**Finding the biaxial strain in the (0001) plane that gives CdSn3Se2S2 (R-3m) the wanted volume per atom**

This entry searches for the biaxial strain in the (0001) plane at which the volume per atom of CdSn3Se2S2 (R-3m) is 23.86 Å³, allowing 0.02 Å³. PET-OMAD-S calculations in UPET 0.3.1 supply the values. The setup allows runs at -1, -0.5, 0, +0.5 and +1 %, with no settings in between or beyond these.

First run: at -1 %, the value is 23.68 Å³.

So far the result is too low. It is known that stretching a crystal usually gives it more volume. That points to 0 % as the next setting, and it gives 23.86 Å³. That is close enough to the target of 23.86 Å³, and the search stops after two runs.